The search here runs through 11 films that contain sulfur, looking for an ionisation energy of 6.719 eV within 0.090 eV. Each candidate is calculated in turn with HSE06@PBE, using GPAW. Structural relaxation was done beforehand, with PBE. Earlier calculations already give the band gap of each candidate, as the table shows.

| candidate | crystal structure | film | band gap (eV) |
|---|---|---|---|
| SnPbSeS(11-20) | R3m | 6.4 Å | 0.83 |
| Zn3Te2S(010) | Cm | 6.3 Å | 2.39 |
| SiS2(110) | I-42d | 6.0 Å | 3.35 |
| Cd4Se3S(010) | Cm | 4.3 Å | 2.97 |
| LaSO(110) | Cmce | 8.2 Å | 3.00 |
| SnS(010) | Pnma | 4.0 Å | 1.84 |
| LiNbS2(11-20) | P6_3/mmc | 8.4 Å | 0.51 |
| KLi2PS4(100) | I-42m | 16.3 Å | 3.48 |
| Zn6Cd2TeS7(11-20) | – | 8 Å, Te at the surface | 3.20 |
| MgHg2SeS2(11-20) | P3m1 | 4.3 Å | 3.11 |
| AgPS3(110) | C2/m | 11.3 Å | 2.66 |

Guided by earlier results for films that contain sulfur, the search relies on the finding that those with a larger band gap mostly show a higher ionisation energy.

The first candidate is MgHg2SeS2(11-20), and its ionisation energy comes out as 6.617 eV.

Below the target, then. Next in line is Zn6Cd2TeS7(11-20), chosen for its larger band gap of 3.20 eV, and it gives 6.674 eV.

This crystal fits, and the search ends here.